### Selection of a crystal with a required minimum direct gap from crystals that contain silicon

This entry records the search for a crystal, among 11 crystals that contain silicon, with a minimum direct gap of 4.237 eV, within 0.100 eV. The minimum direct gap is calculated with PBE in VASP, one candidate at a time. The following table lists the formation energy of the candidates, taken from previous calculations.

\begin{tabular}{lr}
\hline
candidate & formation energy (eV/atom) \\
\hline
LuScSi2O7 (C2) & -3.2319 \\
Si3Ge7 (Cm) & 0.0143 \\
Al2Ga2SiO8 (C2/m) & -2.4680 \\
Si3P4 (P6\_3) & 0.0563 \\
ScNbSi2O8 (I-4m2) & -2.8873 \\
Mg2SiGeO6 (Cm) & -2.2973 \\
Na4SiCO6 (C2) & -1.9038 \\
TiSi5C6 (P31m) & -0.1966 \\
ZrSiO4 (I4\_1/a) & -3.0682 \\
Si5GeN8 (Pm) & -0.9119 \\
Si4GePbN8 (R3m) & -0.2143 \\
\hline
\end{tabular}

For crystals that contain silicon, previous results show a tendency for the minimum direct gap to be smaller where the formation energy is higher. This is used to guide the search.

The search begins with TiSi5C6, for which the calculated minimum direct gap is 1.849 eV. With the value too low, Mg2SiGeO6 is chosen next for its lower formation energy of -2.2973 eV/atom. The calculation returns 3.185 eV. Too low. The search turns to ZrSiO4, whose formation energy of -3.0682 eV/atom is lower, and finds 4.261 eV. The deviation from the target is within the tolerance, which identifies this crystal as the one sought.